We want to find the pressure at which BiFeO3 (R3m) has a maximum atomic spin moment of 2.320 μB, allowing 0.006 μB either way. Each run is a calculation with PBEsol in GPAW. Runs are available at 0, 4, 8, 12 and 16 GPa and at no other settings.

To begin, we try 16 GPa. The result is 2.293 μB. The value from the first run, made at the end of the range, is too low. The remaining settings all lie on one side, so 12 GPa comes next. It yields 2.320 μB. That result is close enough to 2.320 μB, and we can stop.